**Determination of the pressure that gave ZnS (zinc blende) the wanted mean nearest-neighbour distance**

The task was to find the pressure at which the mean nearest-neighbour distance of ZnS (zinc blende) reached 2.3574 Å, within 0.0030 Å. This was determined with MACE-MPA-0 calculations in MACE. The calculations could be set up at 0, 2, 4 and 6 GPa and at no other settings.

A first calculation at 2 GPa returned 2.3382 Å. It was known that pressure usually brings the atoms closer together. As the current value was too low, the search moved to 0 GPa, which gave 2.3589 Å. The result met the target of 2.3574 Å within the tolerance, so no further runs were made.